Search among crystals of three elements for a crystal with the wanted minimum direct gap

Which of 9 crystals of three elements has a minimum direct gap of 1.15 eV, within 0.06 eV? We calculate the minimum direct gap for one candidate at a time with PBE in Quantum ESPRESSO. A relaxation with PBEsol precedes these calculations and supplies the crystal structures. The table below lists the known mean atomic mass for every candidate.

\begin{tabular}{lrr}
\hline
candidate & structure & mean atomic mass (u) \\
\hline
MgSiO3 & R3c & 20.1 \\
Y7GaN8 & P-6m2 & 50.3 \\
InAlSb2 & Pmn2\_1 & 96.3 \\
MgZnO2 & Cm & 30.4 \\
AlIn4N5 & R-3m & 55.6 \\
Tl2ICl & Amm2 & 142.8 \\
Al8BiAs7 & Pmm2 & 59.3 \\
Al5Sb3As2 & I-4m2 & 65.0 \\
Ga2InN3 & I4/mmm & 49.4 \\
\hline
\end{tabular}

Earlier results for crystals of three elements show that those with a higher mean atomic mass mostly have a smaller minimum direct gap. This guides the choice of the next candidate.

The first candidate is AlIn4N5, with a minimum direct gap of 0.64 eV. This is too low, so the next candidate has a lower mean atomic mass: Ga2InN3, at 49.4 u. It gives 1.50 eV. This is too high, so the next candidate has a higher mean atomic mass: Y7GaN8, at 50.3 u. It gives 1.11 eV. That identifies the crystal in question, which ends the search after three runs.